For BiTeCl (P6_3mc), we searched for the biaxial strain in the (0001) plane at which the minimum direct gap equals 1.83 eV to within 0.02 eV, using G0W0@LDA as implemented in ABINIT. Before these calculations, the structures were relaxed with a different method, PBE+D3(BJ). Runs could be performed only at -0.8, 0, +0.8 and +1.6 %.

A first run at 0 % gives 1.77 eV. The result is too low, but with only one point the direction of change is unknown. A second run at −0.8 % gives 1.87 eV. None of the settings reaches the target of 1.83 eV within the tolerance. It lies between the results for the neighbours −0.8 % and 0 %. Of these, −0.8 % is closer, giving 1.87 eV, and a straight line between the two results reaches the target at about −0.48 %.